Using WC in SIESTA 5.4.2, we look for the biaxial strain in the (010) plane that brings the minimum direct gap of Ga2O3 (C2/m) to 1.959 eV, with a tolerance of 0.020 eV. For the geometry, we relied on structures that had already been relaxed with PBEsol. The available settings are limited to 0, +1, +2 and +3 %.

The first calculation is done at +3 %. It comes out at 1.847 eV. The value from the first run, made at one end of the range of settings, is too low. The remaining candidates all lie on one side of it. Taking +1 % next, we get 2.060 eV. Drawing a straight line through the last two results, we expect the target near +1.9 %. We take the closest available setting, +2 %, and get 1.957 eV. The result is close enough to the target, so we are done after three runs.